We look for a crystal among 14 crystals that contain caesium with a density of 3.83 g/cm³. A deviation of up to 0.05 g/cm³ is accepted. Each candidate is calculated separately with UPET at the PET-OMAD-S level. We list the mean atomic mass of each candidate, which is already known.

```
candidate	structure	mean atomic mass (u)
CsKSn2P2	P3m1	79
CsMgBr3	P6_3/mmc	79
CsZr2As2	I4/mmm	93
CsKF2	P4/mmm	53
Cs2CdPbBr6	Fm-3m	106
Cs2SrSnCl6	P4/mmm	68
Cs2TiBr3Cl3	R3m	73
Cs2PbCl6	Fm-3m	76
CsLuScAsC	P4mm	88
CsNaYTlCl6	F-43m	66
Cs2NaInI6	P4/mmm	117
Cs6YSc2As3Se3	P-62m	96
Cs2ScCuCl6	P-3m1	59
Cs2SnPbBr6	P4/mmm	107
```

Among crystals that contain caesium, a higher mean atomic mass mostly goes with a higher density. This comes from earlier results. It helps us pick the next candidate. The search begins with Cs2NaInI6, which gives 4.42 g/cm³. Above target. The next choice is Cs6YSc2As3Se3, with a lower mean atomic mass of 96 u. Its result is 3.88 g/cm³. This crystal matches the target within the tolerance. The search is done.